Share of Ga replaced by In and the lattice parameter a of AlGa4As4P (Imm2)

At which share of Ga replaced by In does the lattice parameter a of AlGa4As4P (Imm2) reach 4.1390 Å, within 0.0100 Å? Calculations with PET-OMat-S in UPET 0.3.1 answer this question. Runs are restricted to 0, 25, 50, 75 and 100 %, and no intermediate settings can be computed.

A first run at 25 % results in 4.0857 Å. With the value below the target and only one run so far, a second run at 75 % is needed. It yields 4.2007 Å.

According to a straight line through the last two runs, about 48 % should meet the target. The run at 50 %, the closest setting, gives 4.1404 Å. With this, the search is complete after three runs.